# Finding a crystal with the wanted band gap among crystals that contain aluminium

Out of 13 crystals that contain aluminium, I wanted one whose band gap came to 1.84 eV within 0.05 eV. I ran TPSS calculations in VASP 6.6.1, one candidate after another. Before these runs, the structures had already been relaxed with HSE06. Here is the mean atomic mass for each candidate, which was known beforehand.

```
candidate	structure	mean atomic mass (u)
Al6Ag2AsP3Te4	Fmm2	66
Al3AgAs2Te2	P-4m2	74
Mg2AlAgS4	Aem2	39
AlCuO2	R-3m	31
Al6Ag2As3PTe4	Fmm2	71
InAlN2	Pna2_1	42
Mg2AlAgS4	I-42m	39
Mg2AlAgS4	Ama2	39
AlGaCu2O4	P2/m	36
Al3AgAsPTe2	I2_12_12_1	69
AlAuS2	P3m1	72
AlBPN	P3m1	21
Al3AgP2Te2	P-4m2	63
```

Among crystals that contain aluminium, earlier results showed mean atomic mass and band gap mostly moving in opposite directions: a higher mean atomic mass usually meant a smaller band gap. This guided the choice.

First I calculated Al3AgAs2Te2. Its band gap was 0.95 eV. Too low, so I moved to a lower mean atomic mass and tried Mg2AlAgS4 (Aem2), whose mean atomic mass is 39 u. The result was 1.86 eV. With this crystal inside the tolerance, the search was complete after two runs.